Calculations with PBE in Quantum ESPRESSO seek the thickness of a film with (11-20) faces at which the electron affinity of GaAlN2 (P3m1) equals 3.570 eV, within 0.020 eV. Runs can be made at 4.8, 6.3, 7.9 and 9.5 Å only.

At 4.8 Å, the first result is 3.907 eV.

A result that is too high at an extreme setting leaves settings on one side only. The search therefore continued with 7.9 Å. This run gave 3.630 eV.

The last step went the right way but not far enough. The next run is at 9.5 Å, further on. It gives 3.569 eV.

This is close enough to the target. The search took three runs in all.

The following table summarizes the runs. Their order is the order in which they were made.

```
thickness (Å),electron affinity (eV)
4.8,3.907
7.9,3.630
9.5,3.569
```